The aim is to find the biaxial strain in the (001) plane at which the minimum direct gap of SiGeN2O (Cm) reaches 6.538 eV, within 0.030 eV. This is determined with PBE0 calculations in VASP. The calculations used crystal structures relaxed with PBEsol. Runs are available at -3.6, -2.4, -1.2 and 0 % and at no intermediate or further settings.

A first run at 0 % results in 6.319 eV. The first run used a setting at one end of the available range, and the result was too low. Only settings on one side are therefore left, and −2.4 % was run next. It gave 6.778 eV. A straight line through the last two runs reaches the target at about −1.1 %. The nearest available setting is −1.2 %, which gives 6.551 eV. This meets the target: at −1.2 %, the value is 6.551 eV.